At which biaxial strain in the (001) plane does the density of Ta3NbAs3P (C2) reach 10.947 g/cm³, within 0.020 g/cm³? Calculations with PET-MAD-S 1.6+D3(BJ) in UPET 0.3.1 answer this. We can compute the crystal only at 0, +0.8, +1.6 and +2.4 %.

The first run, at 0 %, gives 11.081 g/cm³.

The current value is too high. It is known that stretching a crystal usually lowers its density, so the search shifts to +0.8 % and finds 10.941 g/cm³.

This one is within the tolerance, and the search finishes.